### Setting the density of ScIn3N4 (Cm) by varying the biaxial strain in the (001) plane

Using PBEsol in VASP 6.6.1, we search for the biaxial strain in the (001) plane at which the density of ScIn3N4 (Cm) equals 5.96 g/cm³, give or take 0.01 g/cm³. Calculations are available only at 0, +0.8, +1.6 and +2.4 %, so the answer has to be one of these settings.

The first run, at 0 %, gives 6.10 g/cm³.
With the value too high, the relevant fact is that stretching a crystal usually lowers its density. Accordingly the next run uses +1.6 %, giving 6.01 g/cm³.
Fitting a straight line to the last two runs puts the target at about +2.49 %. We take +2.4 %, as close as we can get, and find 5.96 g/cm³.
We have thus reached 5.96 g/cm³ within the tolerance, and the search finishes here.

The following table summarises each run in turn, from first to last.

| strain (%) | density (g/cm³) |
|---|---|
| 0 | 6.10 |
| 1.6 | 6.01 |
| 2.4 | 5.96 |